The minimum direct gap of crystals that contain antimony: looking for a target value

Out of 14 crystals that contain antimony, I looked for one with a minimum direct gap of 1.47 eV, within 0.09 eV. Each candidate was calculated in turn using SCAN in GPAW 26.7.0. The crystal structures had already been relaxed with r2SCAN before these calculations were done. The mean atomic mass was already available for all the candidates and is listed below.

```
candidate              mean atomic mass (u)
NbRuSb (half-Heusler)                 105.2
FeSbO2F2 (C2/c)                        41.3
ScAg2SbS4 (P2/m)                       63.8
Al4In2Sb3As3 (Cm)                      77.3
NaSbF4 (R-3m)                          36.8
Al4SbAsP2 (P-42m)                      45.8
B3Sb2As (Imm2)                         58.5
Al2InSbAs2 (Imm2)                      73.4
Al3SbAs2 (P3m1)                        58.8
Ga4SbAsP2 (P-42m)                      67.2
Li3Sb (Fm-3m)                          35.6
AlGaInSb3 (Cm)                         96.1
Al4Sb3P (Pmm2)                         63.0
GaBSbAs (R3m)                          69.3
```

Previous results indicate that, for crystals that contain antimony, those with a higher mean atomic mass tend to have a smaller minimum direct gap. I used this to select the candidates. I began with Al2InSbAs2, which gives 0.68 eV. As this is too low, a crystal with a lower mean atomic mass was needed, and B3Sb2As, at 58.5 u, gives 1.50 eV. This is within the tolerance, so this crystal is the one that was being looked for.